## The biaxial strain in the (001) plane at which Sn5SeS4 (Immm) reaches a target mean nearest-neighbour distance

The aim is to find the biaxial strain in the (001) plane at which the mean nearest-neighbour distance of Sn5SeS4 (Immm) reaches 2.8905 Å, to within 0.0020 Å. This is determined from calculations with PBE in VASP. The settings open to calculation are limited to -2, -1, 0, +1 and +2 %.

The initial calculation, at +1 %, returns 2.9299 Å. At this stage the result is too high. It is known that stretching a crystal usually moves its atoms apart, so the search moved to 0 %, which gave 2.9230 Å. This moved towards the target but fell short. A run further on, at −2 %, gives 2.8908 Å. With 2.8908 Å at −2 %, the target of 2.8905 Å is reached. In total, three runs were made.